**A screen of crystals that contain gallium for a chosen density of states at the Fermi level**

This search looks among 11 crystals that contain gallium for one whose density of states at the Fermi level equals 0.63 states/eV per atom, within 0.02 states/eV per atom. Candidates are calculated one after the other with r2SCAN in the unnamed plane-wave code. Previous calculations have determined the mean nearest-neighbour distance of each candidate. These values are collected in the table below.

```
candidate    structure  mean nearest-neighbour distance (Å)
Ga2CO             P3m1                                 1.97
Ga2Ni6B          P-62m                                 2.24
GaAs         NiAs type                                 2.67
Ga2HgSn             Cm                                 2.77
Ga2PN             P3m1                                 2.07
GaGeBiSe4        I-4m2                                 2.71
YGa3N4            Cmmm                                 2.13
Gd2GaAu2P        P-6m2                                 2.71
Al2GaBSbAs5        R3m                                 2.37
AlGaSbN           P3m1                                 2.12
Ta2GaMo        Heusler                                 2.78
```

The choice of candidates is guided by earlier results for crystals that contain gallium: there, a larger mean nearest-neighbour distance mostly comes with a higher density of states at the Fermi level.

The first crystal to be calculated is Ta2GaMo, and the result is 1.25 states/eV per atom. The last result exceeds the target, so Ga2Ni6B is calculated next, with a smaller mean nearest-neighbour distance of 2.24 Å. It gives 0.62 states/eV per atom. The search is complete after two runs, because this crystal matches the target within the tolerance.